The aim is to find, among 13 crystals of two elements, a crystal with a density of 6.12 g/cm³, allowing 0.30 g/cm³. Calculations with PBE in Quantum ESPRESSO are done for one candidate after another. The following table gives the mean atomic mass, already available for all candidates.

| candidate | structure | mean atomic mass (u) |
|---|---|---|
| KC8 | Fddd | 15 |
| Ni3Sn4 | C2/m | 93 |
| LaSi6 | Cmcm | 44 |
| PtGe | zinc blende | 134 |
| ZrH | P4_2/mmc | 46 |
| LiF | wurtzite | 13 |
| Ti2Ag | I4/mmm | 68 |
| InCu | WC type | 89 |
| InCu | P-3m1 | 89 |
| GeTe | NiAs type | 100 |
| Ti3Al | Cu3Au type | 43 |
| Ni3C | R-3c | 47 |
| Rb2Se | antifluorite | 83 |

The choice of candidates is guided by earlier results for crystals of two elements, in which a higher mean atomic mass usually came with a higher density.

The first candidate is InCu (WC type), and its density comes out as 8.15 g/cm³. Since the value is too high, we move to a crystal with a lower mean atomic mass, namely Ti2Ag at 68 u. Its result is 6.49 g/cm³. Being above the target, this result leads us to Ni3C, which has a lower mean atomic mass of 47 u. The calculation returns 7.91 g/cm³. For Ni3C, the value moved the wrong way despite its mean atomic mass, which shows that other factors play a part. The search goes on. Since the value is too high, we move to a crystal with a lower mean atomic mass, namely KC8 at 15 u. Its result is 1.96 g/cm³. From a linear estimate based on the last two results, the target should lie at a mean atomic mass near 37 u. The nearest remaining candidate, Ti3Al at 43 u, gives 4.26 g/cm³. Being below the target, this result leads us to ZrH, which has a higher mean atomic mass of 46 u. The calculation returns 5.85 g/cm³. This crystal is therefore the one being looked for, and the search stops.